Using r2SCAN in the unnamed code, the minimum direct gap is calculated for one candidate after another, in order to find which of 13 crystals of three elements reaches 4.503 eV within 0.200 eV.

The mean nearest-neighbour distance of each candidate is known from earlier calculations and is listed below.

| candidate | structure | mean nearest-neighbour distance (Å) |
|---|---|---|
| Ga6Sb5P | Pmm2 | 2.56 |
| LiAlTe2 | P3m1 | 2.77 |
| In3AsP2 | P3m1 | 2.57 |
| ScInN2 | P4/nmm | 2.24 |
| TaAlO4 | Pnc2 | 1.89 |
| AlGa6N7 | C2/m | 2.08 |
| Cs2IBr | R-3m | 3.73 |
| Mg3ZnO4 | Cmmm | 2.10 |
| Si3GeO8 | P1 | 1.62 |
| HfSiO4 | P-6m2 | 1.69 |
| ScIn3O6 | R3 | 2.10 |
| Al6BiSb5 | P-4m2 | 2.68 |
| LiAsSe2 | R-3m | 2.72 |

The choice is guided by earlier results for crystals of three elements: where the mean nearest-neighbour distance is larger, the minimum direct gap mostly takes a smaller value.

The search begins with HfSiO4. Its minimum direct gap is calculated to be 5.322 eV. The value is too high. Taking TaAlO4 next, whose mean nearest-neighbour distance is 1.89 Å and thus larger, gives 4.372 eV. The search is thus complete: this crystal meets the requirement within the tolerance.